Of 10 crystals that contain hafnium, I want the one whose formation energy is −3.5200 eV/atom, within 0.1000 eV/atom. Calculations with PBE in CP2K 2026.2 are done for one candidate at a time. Earlier calculations already give the mean nearest-neighbour distance for every candidate. These values are collected in the following table.

\begin{tabular}{lrr}
\hline
candidate & structure & mean nearest-neighbour distance (Å) \\
\hline
Hf3MoN4 & Cmmm & 2.21 \\
ZrHfO4 & Pban & 2.05 \\
ZrHf2Nb & Pmm2 & 3.01 \\
Sr3HfTiO7 & I4mm & 2.15 \\
HfRu & CsCl type & 2.81 \\
Sr3HfTiSnO9 & Amm2 & 2.15 \\
HfSnSe4 & I4\_1/a & 2.69 \\
BaSrHfRuO6 & F-43m & 2.20 \\
Ca2HfSnO6 & P4mm & 2.12 \\
ZrHf4C5 & I4/mmm & 2.31 \\
\hline
\end{tabular}

For crystals that contain hafnium, earlier results suggest that a larger mean nearest-neighbour distance mostly goes with a higher formation energy, and the choice of candidates follows this.

The first candidate is Ca2HfSnO6, and its formation energy comes out as −2.6623 eV/atom. The result is above the target. I turn to a crystal with a smaller mean nearest-neighbour distance, ZrHfO4 (2.05 Å), which gives −3.4878 eV/atom. With this, the crystal that meets the target of −3.5200 eV/atom is found, and the search ends.